## Search over pressure for a target density of VRuBi2O6 (P4/mmm)

The aim is a density of 9.881 g/cm³ for VRuBi2O6 (P4/mmm), within 0.030 g/cm³, and the pressure needed for it is determined by calculation (PBEsol, VASP 6.6.1). The runs are limited to 0, 4, 8 and 12 GPa, and no other settings can be calculated.

A first run was made at 0 GPa, giving 9.384 g/cm³. With the value so far being too low, the search is moved towards 4 GPa, because pressure raises the density. This run gives 9.561 g/cm³. A linear estimate from the last two runs places the target near 11.2 GPa. The closest available setting is 12 GPa, where 9.884 g/cm³ was obtained. The tolerance is met, so the search is ended here.